Finding the strain along [010] under uniaxial stress that gives Cs2Tl2Br3Cl3 (Fmm2) a chosen density

We want to know at which strain along [010] under uniaxial stress the density of Cs2Tl2Br3Cl3 (Fmm2) reaches 4.249 g/cm³, within 0.004 g/cm³. We answer this with MACE-MPA-0 calculations in MACE 0.3.16. Runs are available at -1.6, -0.8, 0, +0.8 and +1.6 % and at no other settings.

A first calculation at 0 % returns 4.295 g/cm³. The value obtained so far is too high. Since stretching a crystal usually lowers its density, the next run uses +0.8 %, which gives 4.272 g/cm³. Fitting a straight line through the last two runs, we expect the target near +1.60 %. The closest setting available is +1.6 %, and there the result is 4.250 g/cm³. The result is close enough to the target of 4.249 g/cm³, and no further runs are needed.